### Search among crystals that contain arsenic for a target minimum direct gap

Among 9 crystals that contain arsenic, a crystal with a minimum direct gap of 1.168 eV, to within 0.090 eV, was sought. Candidates were calculated one after another with G0W0@PBEsol, using VASP 6.6.1. These calculations were performed on structures relaxed in advance with PBEsol.

The following table gives the mean atomic mass of each candidate, which was known before the search began.

| candidate | structure | mean atomic mass (u) |
|---|---|---|
| Tl3AsSe2S | Cm | 125.44 |
| B2SbAs | P-4m2 | 54.58 |
| Al4As3P | Pm | 45.46 |
| Ga4As3P | Pm | 66.83 |
| Cd2As2O7 | C2/m | 44.24 |
| GaAl3As4 | P3m1 | 56.29 |
| LiMgAs | half-Heusler | 35.39 |
| AlGa3As2P2 | P-4m2 | 55.99 |
| Ca3AsCl3 | Pm-3m | 43.07 |

Earlier results for crystals that contain arsenic showed that those with a higher mean atomic mass mostly had a smaller minimum direct gap, and this guided the choice of candidates.

The first calculation, for GaAl3As4, yielded 1.875 eV. The value lay above the target, so the search moved to a higher mean atomic mass. For Ga4As3P, with 66.83 u, the calculation gave 1.400 eV. To lower the result, a candidate with a higher mean atomic mass was selected, namely Tl3AsSe2S (125.44 u). It gave 0.774 eV. The search, which comprised three runs in total, did not produce the wanted crystal. Its guiding rule and the results obtained up to that point required a mean atomic mass from 66.83 u to 125.44 u, and no remaining candidate met this condition. The nearest result, 1.400 eV, belonged to Ga4As3P.